Determination of the biaxial strain in the (001) plane at which AlGa4In3As8 (Pm) attains a prescribed mean nearest-neighbour distance

For AlGa4In3As8 (Pm), the biaxial strain in the (001) plane is sought at which a mean nearest-neighbour distance of 2.521 Å is obtained, with a tolerance of 0.002 Å. All runs were carried out with PET-OMat-S in UPET 0.3.1. Only the settings -2, -1, 0, +1 and +2 % could be sampled in the runs.

At +2 %, a value of 2.544 Å is obtained. Because stretching a crystal usually moves its atoms apart, and the current value is too high, the search was moved to +1 %. There, 2.535 Å was obtained. Assuming a linear dependence between the last two points, the target would be reached at about -0.6 %. At -1 %, the nearest setting available, 2.520 Å is obtained. The target value, 2.521 Å, is thus reached within the tolerance, and the search was stopped.